### Screening crystals of two elements by transverse speed of sound

This search runs through 9 crystals of two elements one by one. It stops at a transverse speed of sound of 2.70 km/s, within 0.09 km/s. All calculations use SevenNet-0+D3(BJ) in SevenNet.

The mean nearest-neighbour distance of every candidate is known from earlier calculations. It is listed below.

| candidate | structure | mean nearest-neighbour distance (Å) |
|---|---|---|
| KCl | rock salt | 3.13 |
| ZnSe | wurtzite | 2.45 |
| AlN | wurtzite | 1.89 |
| CdSe | wurtzite | 2.65 |
| ZnO | wurtzite | 1.99 |
| ZnO | rock salt | 2.15 |
| ZnSe | P6_3mc | 2.45 |
| GaN | wurtzite | 1.95 |
| HgS | zinc blende | 2.57 |

The choice is guided by earlier results for crystals of two elements. There, a larger mean nearest-neighbour distance usually means a lower transverse speed of sound.

1. First up: GaN, with a calculated transverse speed of sound of 3.80 km/s.
2. The value lies above the target. A candidate with a larger mean nearest-neighbour distance is needed. ZnSe (wurtzite), at 2.45 Å, gives 2.06 km/s.
3. The linear estimate calls for a mean nearest-neighbour distance near 2.27 Å. The closest remaining candidate is ZnO (rock salt), with 2.15 Å. The result is 2.67 km/s.

This is the crystal sought. The search ends.